We sought the pressure at which the density of SnTe (rock salt) reaches 7.045 g/cm³ within 0.040 g/cm³, using r2SCAN+SOC calculations in VASP 6.6.1. Calculations are available only at the following settings: 0, 1.5, 3 and 6 GPa.

We began at 0 GPa, which yields 6.326 g/cm³.

Because pressure raises the density, a value that is too low indicates on which side the target lies. The next run was therefore made at 3 GPa and yielded 6.722 g/cm³.

From a linear estimate based on the last two runs, the target should be reached near 5.4 GPa. The run at 6 GPa, the nearest available setting, gives 7.058 g/cm³.

The tolerance is thus satisfied, and the search terminates after three runs.